Among 12 crystals of space group R-3m, one is sought whose effective hole mass lies within 0.03 mₑ of 0.12 mₑ. The effective hole mass is obtained candidate by candidate from r2SCAN calculations in VASP 6.6.1. Earlier calculations give the band gap of every candidate, as set out in the following table.

```
candidate,band gap (eV)
NaN3,4.4
NaAs3,0.3
KYSe2,2.4
Zr4HfO10,3.9
Mg2TeSe,1.0
Sc4GaN5,0.7
KYS2,2.8
CaCN2,4.0
ScCuS2,1.5
GdInN2,1.5
KYO2,4.6
NaYS2,2.7
```

Within crystals of space group R-3m, earlier work shows that a larger effective hole mass is mostly found together with a larger band gap, and candidates are chosen accordingly.

1. For Mg2TeSe, the first candidate, the effective hole mass comes out at 0.35 mₑ.
2. With the result above the target, NaAs3 follows, having a band gap of 0.3 eV, which is smaller. Its result is 0.13 mₑ.

This crystal meets the target within the tolerance and is the one sought, found after two runs.